**Which of the crystals that contain sodium has the wanted effective hole mass**

The task was to find a crystal with an effective hole mass of 2.324 mₑ, within 0.080 mₑ, among 12 crystals that contain sodium. Calculations used PBEsol in GPAW, one crystal after another. The band gap of every candidate was already known from earlier calculations. Here they are.

| candidate | band gap (eV) |
|---|---|
| NaAgBr2 (P4/mmm) | 0.79 |
| Cs2NaGaCl6 (P4/mmm) | 0.77 |
| Na2CuP (Cmcm) | 0.57 |
| Cs2NaBiBr6 (Fm-3m) | 2.96 |
| Na2LiY3S6 (C2/m) | 2.08 |
| NaF (rock salt) | 6.19 |
| NaZnP (half-Heusler) | 0.63 |
| NaLuS2 (R-3m) | 2.08 |
| Na3AlGeSe (Ima2) | 0.38 |
| Cs2NaBr3 (P-3m1) | 3.99 |
| K2NaN9 (C2/m) | 4.31 |
| NaLi5Bi2 (P3m1) | 0.52 |

We relied on a trend seen in crystals that contain sodium. Where the band gap was larger, the effective hole mass was mostly larger too. The next candidate was picked on that basis. We started with NaZnP. It gave 0.147 mₑ. Below the target. A crystal with a larger band gap was needed. We took NaF (6.19 eV), which gave 2.341 mₑ. That result lay within the tolerance. This was the crystal looked for, found after two runs.